For ZrHfSe4 (single layer) I looked for the biaxial strain in its plane that gives an electron affinity of 4.601 eV, accepting a deviation of up to 0.005 eV. The calculations were done with HSE06@PBE in GPAW 26.7.0. Before these calculations, all structures had been relaxed with PBEsol. My runs are limited to 0, +0.8, +1.6 and +2.4 %.

My first setting was 0 %, which gives 4.667 eV. The first run was at the end of the setting range, and its value was too high. With only one direction left, I moved to +1.6 %, which gave 4.604 eV. This is close enough to the target of 4.601 eV, and the search ends after two runs.